## Setting the strain along [0001] under uniaxial stress for a target volume per atom in Au (P6_3/mmc)

Calculations with PBEsol in GPAW 26.7.0 are used to find the strain along [0001] under uniaxial stress at which the volume per atom of Au (P6_3/mmc) comes to 17.322 Å³, within 0.005 Å³. The available runs cover -1.5, -0.75, 0, +0.75 and +1.5 % and nothing in between.

We start at 0 % and obtain 17.293 Å³. The value so far is too low. Since stretching a crystal usually gives it more volume, the next setting to try is +1.5 %, which gives 17.359 Å³. A linear estimate based on the last two runs lands at about +0.66 %, so the next run uses +0.75 %, the nearest available setting. It gives 17.321 Å³. This lies close enough to the target to end the search.